## Matching a target gap between filled and empty levels within point defects in crystals that contain sulfur

The study searches 8 point defects in crystals that contain sulfur for one with a gap between filled and empty levels of 0.9 eV, within 0.1 eV. We compute the gap between filled and empty levels for one candidate after another, using HSE06+D3 in VASP. Earlier calculations give the distance to the site's neighbours of each candidate, as the table lists.

```
candidate	crystal structure	defect	mean distance to neighbours (Å)
GaS	R-3m	12.5% Al	2.339
HgS	P3_221	16.7% Cd	2.553
SiS2	Ibam	Bi-doped, cell of 48 atoms	2.633
Sb2AsS2	C2/m	Mn-doped, cell of 30 atoms	2.547
Sb2S3	Pnma	As-doped, cell of 40 atoms	2.668
P2S7	P-1	Sb-doped, cell of 36 atoms	2.489
Bi2Te2S	R-3m	Sb-doped, cell of 35 atoms	2.976
SnS2	P6_3mc	5.56% Se	2.518
```

Earlier work on point defects in crystals that contain sulfur shows the gap between filled and empty levels mostly falling as the distance to the site's neighbours rises, so candidates with a larger distance to the site's neighbours are expected to have a smaller gap between filled and empty levels.

For GaS with 12.5% Al, the first candidate, we obtain a gap between filled and empty levels of 2.6 eV. Too high. The next candidate, As-doped Sb2S3, has a larger distance to the site's neighbours (2.668 Å) and yields 0.9 eV. With this result the search finds its crystal and stops after two runs.